## FeCu6GeS8 (F-43m): solving for the pressure at a wanted mean nearest-neighbour distance

Calculations with PET-OMat-S in UPET were used to find the pressure at which the mean nearest-neighbour distance of FeCu6GeS8 (F-43m) is 2.2395 Å, within 0.0060 Å. The setting can only take the values 0, 5, 10 and 20 GPa.

Starting at 5 GPa gives 2.1927 Å.

The value so far is too low. Since pressure usually brings the atoms closer together, the next setting to try is 0 GPa, which gives 2.2415 Å. The target was 2.2395 Å, and this result is within the tolerance, which ends the search.